Among 8 crystals of space group Pm, the goal is an effective hole mass of 1.5 mₑ, within 0.1 mₑ. Candidates are calculated individually with revTPSS using VASP. Before these calculations, the structures had been relaxed with a different method, PBEsol. Here is the band gap for each candidate, taken from earlier calculations:

| candidate | band gap (eV) |
|---|---|
| MgSn3O4 | 0.950 |
| MgZnCd2O4 | 0.509 |
| Sr4Ca4GeSn3 | 0.302 |
| Sr4Ca4Ge3Sn | 0.387 |
| YAlGa2N4 | 1.272 |
| Zr3HfO8 | 4.436 |
| ScAl2GaN4 | 2.982 |
| SiGeSn2O8 | 1.689 |

Earlier results show that, for crystals of space group Pm, those with a larger band gap mostly have a larger effective hole mass. The choice of candidates follows this.

1. The first candidate is Zr3HfO8, with an effective hole mass of 2.2 mₑ.
2. This is too high. Going to a smaller band gap leads to ScAl2GaN4, at 2.982 eV, which gives 3.1 mₑ.
3. For ScAl2GaN4 the result moved away from the target, which shows that the band gap alone is not a reliable guide. Since the result is too high, I moved to a crystal with a smaller band gap, namely MgZnCd2O4 (0.509 eV), which gives 0.4 mₑ.
4. From a straight line through the two most recent results, the target should sit at a band gap of about 1.517 eV. The best match left is SiGeSn2O8 at 1.689 eV, giving 1.5 mₑ.

With this result the crystal counts as a match for 1.5 mₑ, and no further candidates need to be checked.